What we want is the share of Zr replaced by Ag at which ZrO2 (P4_2/nmc) has a gap between filled and empty levels of 5.88 eV, give or take 0.30 eV. To find it, we run HSE06 calculations in VASP. Before any of these calculations, the crystal structures had been relaxed with r2SCAN, which is another method. Our options for the calculation are 0, 6.25, 12.5 and 25 %. Any answer has to be one of these.

At 6.25 %, the first calculation comes out at 1.50 eV.

That's too low, and from one run we can't tell which way to move, so the next run is at 0 %. It gives 5.71 eV.

That is within the tolerance, so we stop.